### Screening of single layers that contain oxygen for a target band gap

The search concerns which of 11 single layers that contain oxygen has a band gap of 1.74 eV to within 0.10 eV. Candidates are evaluated one by one using vdW-DF-C09 in SIESTA.

Below, the candidates are given with the mean nearest-neighbour distance known from earlier calculations.

\begin{tabular}{lr}
\hline
candidate & mean nearest-neighbour distance (Å) \\
\hline
PtO2 & 2.0388 \\
PbO & 2.3485 \\
SnO & 2.2599 \\
MgPb3O4 & 2.1400 \\
MgSn3O4 & 2.0984 \\
VBrClO & 2.1220 \\
VClO & 2.0859 \\
MoSnO5 & 1.8841 \\
IO3 & 1.9338 \\
BrO3 & 1.7501 \\
MoO3 & 1.7784 \\
\hline
\end{tabular}

For single layers that contain oxygen, it is known from earlier results that the band gap is mostly larger where the mean nearest-neighbour distance is larger. This relation is applied when candidates are chosen.

1. The search begins with MgPb3O4, for which a band gap of 2.83 eV is calculated.
2. The result lies above the target, and the next candidate is therefore IO3, whose mean nearest-neighbour distance is smaller at 1.9338 Å. A value of 1.27 eV is obtained.
3. Linear estimation based on the last two results indicates a mean nearest-neighbour distance of roughly 1.9959 Å. The candidate nearest to this, PtO2 at 2.0388 Å, results in 1.72 eV.

The target of 1.74 eV is thus met by this crystal, and no further candidates were examined.